### Selecting one of the films with (11-20) faces by surface energy

The aim is to find which of 11 films with (11-20) faces has a surface energy of 2.16 J/m², to within 0.08 J/m². The surface energy is calculated for one candidate at a time with PBEsol in GPAW. Earlier calculations give the following values of mean nearest-neighbour distance for the candidates.

| candidate | crystal structure | film | mean nearest-neighbour distance (Å) |
|---|---|---|---|
| GaCuTeS(11-20) | R3m | 4.0 Å | 2.3031 |
| TaSiC2(11-20) | R3m | 4.8 Å | 1.8896 |
| TaNbC2(11-20) | P-6m2 | 9.1 Å | 2.1516 |
| ZnSnTe3(11-20) | R3m | 6.3 Å | 2.6885 |
| Tl2BrCl(11-20) | R-3m | 9.1 Å | 2.9860 |
| Sn3Te2Se(11-20) | P-3m1 | 6.6 Å | 2.9662 |
| Al4CuPt(11-20) | R-3m | 6.2 Å | 2.4709 |
| LiAlS2(11-20) | R3m | 7.5 Å | 2.2234 |
| Ge5C(11-20) | P3m1 | 3.8 Å | 2.1640 |
| CaAl2Si2(11-20) | P-3m1 | 6.2 Å | 2.5797 |
| MgGeSe3(11-20) | R3c | 9.9 Å | 2.4353 |

Earlier results for films with (11-20) faces show that those with a larger mean nearest-neighbour distance mostly have a lower surface energy, and this guides the choice of candidates.

Tl2BrCl(11-20) is taken first, and its surface energy is 0.14 J/m². Since the result is below the target, LiAlS2(11-20) is chosen next for its smaller mean nearest-neighbour distance of 2.2234 Å. Its result is 0.38 J/m². This is too low, so a crystal with a smaller mean nearest-neighbour distance comes next: TaSiC2(11-20), whose mean nearest-neighbour distance is 1.8896 Å. It gives 2.13 J/m². This is the crystal that was sought, and the search ends here.